Picking a crystal by volume per atom from among crystals that contain titanium

Which of these 16 crystals that contain titanium has a volume per atom of 19.68 Å³? We accept anything within 0.40 Å³ and check candidates one by one with rVV10 calculations in the unnamed plane-wave code. For every candidate we already know the mean atomic mass, listed below.

```json
[
  {"candidate": "Zr3TiSe4S4 (Cm)", "mean atomic mass (u)": 64},
  {"candidate": "TiCrBr2O2 (Pmm2)", "mean atomic mass (u)": 49},
  {"candidate": "Ti3GeSnC3 (P3m1)", "mean atomic mass (u)": 46},
  {"candidate": "Hf3TiS8 (P-3m1)", "mean atomic mass (u)": 70},
  {"candidate": "Zr4Ti4Ag3Au (I4mm)", "mean atomic mass (u)": 90},
  {"candidate": "TiCdSnTe4 (R3m)", "mean atomic mass (u)": 113},
  {"candidate": "TiCoTe4 (P2/m)", "mean atomic mass (u)": 103},
  {"candidate": "HfTiIr2Si4 (Pm)", "mean atomic mass (u)": 90},
  {"candidate": "Ti2TaS6 (C2/m)", "mean atomic mass (u)": 52},
  {"candidate": "TiMo2Sn2S10 (P-3m1)", "mean atomic mass (u)": 53},
  {"candidate": "Ti2CO2 (I4/mmm)", "mean atomic mass (u)": 28},
  {"candidate": "Ti3MoSe8 (P-6m2)", "mean atomic mass (u)": 73},
  {"candidate": "Zr4Ti4CuAg3 (I4mm)", "mean atomic mass (u)": 79},
  {"candidate": "HfTiSe6 (Pm)", "mean atomic mass (u)": 88},
  {"candidate": "Ti3WTeSe5S2 (P3m1)", "mean atomic mass (u)": 76},
  {"candidate": "Ti2Te2C (I4/mmm)", "mean atomic mass (u)": 73}
]
```

For crystals that contain titanium, earlier results suggest that a higher mean atomic mass mostly goes with a larger volume per atom. That tells us which candidate to try.

We begin with TiMo2Sn2S10. The calculation gives 20.71 Å³. The result exceeds the target, so a lower mean atomic mass is needed. TiCrBr2O2 has 49 u and gives 18.35 Å³. With the value below the target, Ti2TaS6 is tried next for its higher mean atomic mass of 52 u. The result is 19.74 Å³. That matches the target of 19.68 Å³, and we can stop after three runs.